**Screening crystals of space group Imm2 by density**

Among 13 crystals of space group Imm2, one with a density of 5.017 g/cm³ is sought. The tolerance is 0.100 g/cm³. Candidates are calculated one after the other with PBE+D3(BJ) in CP2K.

The table below gives the known mean atomic mass of each candidate.

| candidate | mean atomic mass (u) |
|---|---|
| Ga3SbP2 | 65.48 |
| Cu2GeSe3 | 72.77 |
| In5As3P2 | 86.08 |
| AlGa2As3 | 65.20 |
| AlB3P4 | 22.91 |
| MgZn4Se4S | 63.38 |
| Al2Ga2InSb5 | 91.70 |
| Al2GaN3 | 27.62 |
| AlB3N4 | 14.43 |
| NaNO2 | 17.25 |
| GaSb2As2P | 82.34 |
| AlB7N8 | 13.42 |
| AlB3As4 | 44.89 |

Earlier results for crystals of space group Imm2 show a trend. Those with a higher mean atomic mass mostly have a higher density. This guides the choice. The rule applies only to crystals of space group Imm2.

1. The first candidate is AlB3P4. Its density comes out at 2.235 g/cm³.
2. That is too low. The next candidate has a higher mean atomic mass. It is In5As3P2, with a mean atomic mass of 86.08 u. It gives 5.180 g/cm³.
3. A straight line through the last two results puts the target at a mean atomic mass of about 82.58 u. Of the remaining candidates, GaSb2As2P comes nearest, at 82.34 u. It gives 5.083 g/cm³.

The target is met by GaSb2As2P, with 5.083 g/cm³. In all, three runs were made.